## Ti2Ta3C5 (C2/m): setting the density by means of strain along [010] under uniaxial stress

Calculations with r2SCAN in VASP are carried out at several settings of strain along [010] under uniaxial stress in order to determine where the density of Ti2Ta3C5 (C2/m) reaches 10.82 g/cm³, within 0.01 g/cm³. Runs can be carried out at -1.5, -0.75, 0, +0.75 and +1.5 % only.

The first run, at 0 %, gives 10.76 g/cm³.
At this stage the result is too low. It is known that stretching a crystal usually lowers its density. The search therefore moves to −0.75 %, where the calculated value is 10.82 g/cm³.
As this lies within the tolerance, the search terminates here.